For KLiI2O8 (R-3m), we want a lattice parameter a of 5.53 Å (within 0.02 Å) and ask which pressure gives it. Calculations with PBEsol in VASP 6.6.1 were used to find out. The runs were limited to 0, 2.5, 5 and 7.5 GPa, so no other settings were available to us.

At 0 GPa, the result is 5.81 Å.

Our current value is too high. From physics we expect that pressure usually shortens the lattice parameters. Following that, we chose 5 GPa, and it gave 5.52 Å. That is within the tolerance, so the search stops here.